BaTiO3 (R3m): setting the minimum direct gap by biaxial strain in the (0001) plane

For BaTiO3 (R3m), we search for the biaxial strain in the (0001) plane that gives a minimum direct gap of 2.763 eV, with a tolerance of 0.010 eV. The calculations use PBE in PySCF. The geometries come from an earlier relaxation with r2SCAN. Runs can only be done at the following settings: 0, +0.5, +1 and +1.5 %.

Starting at 0 %, we obtain 2.659 eV. The first run used the setting at one end of the range, and its result was too low. That leaves only the settings on one side, so the next run uses +1 %, which gives 2.783 eV. With the target between the results at 0 % and +1 %, the next setting is +0.5 %, which gives 2.726 eV. No available setting hits the target. The settings +0.5 % and +1 % are neighbours, and 2.763 eV falls between their results without either coming close enough. The best we have is +1 %, which gives 2.783 eV. Interpolating linearly between them, the target would be reached at about +0.82 %.